# Finding a crystal with a chosen effective hole mass among crystals of three elements

Target: an effective hole mass of 0.12 mₑ, within 0.03 mₑ. Candidates: 8 crystals of three elements. I calculate them one by one with MVS, in VASP. The structures were relaxed beforehand with PBEsol. Known band gaps of the candidates, from earlier calculations:

| candidate | band gap (eV) |
|---|---|
| NbCu3S4 (P-43m) | 1.90 |
| GdLuO3 (P-3m1) | 4.69 |
| GaBN2 (P3m1) | 3.88 |
| Sr3PbS4 (Pm-3m) | 1.60 |
| SrPb3S4 (Pm-3m) | 0.49 |
| VCu3S4 (P-43m) | 1.20 |
| GdLuO3 (P3m1) | 4.67 |
| TaCu3S4 (P-43m) | 2.23 |

For crystals of three elements, I know from earlier results that the effective hole mass is mostly larger when the band gap is larger. I pick candidates accordingly.

The first calculation, for NbCu3S4, gives 0.82 mₑ. That is above the target. Next is SrPb3S4, with a smaller band gap of 0.49 eV. Result: 0.13 mₑ. So this is the one, and I stop here.